**Crystals of space group P3m1 that contain sulfur selected by their band gap**

The aim is to find, among 10 crystals of space group P3m1 that contain sulfur, a crystal with a band gap of 0.66 eV, allowing 0.03 eV. Calculations with LDA in GPAW are done for one candidate after another. The geometries were taken from an earlier relaxation with r2SCAN.

The following table gives the mean atomic mass, already available for all candidates.

| candidate | mean atomic mass (u) |
|---|---|
| Hg6TeSeS4 | 128 |
| Be2CdHgS4 | 57 |
| Hg4Te2SeS | 146 |
| MgCdHgS3 | 72 |
| Mg3ZnSe2S2 | 45 |
| Mg2Cd4Se3S3 | 69 |
| Zn3Hg3Te5S | 122 |
| Cd6Te3Se2S | 104 |
| Zn2Cd2TeS3 | 72 |
| Hg4Sn2TeS5 | 111 |

Within crystals of space group P3m1 that contain sulfur, earlier results link a higher mean atomic mass to a smaller band gap in most cases, which offers a guide for the search. The search starts with Zn2Cd2TeS3, whose band gap is found to be 0.15 eV. That falls short of the target, which points to a lower mean atomic mass. The next candidate is Be2CdHgS4 (57 u), and it yields 0.64 eV. That crystal meets the target within the tolerance, so the search concludes here, having taken two runs.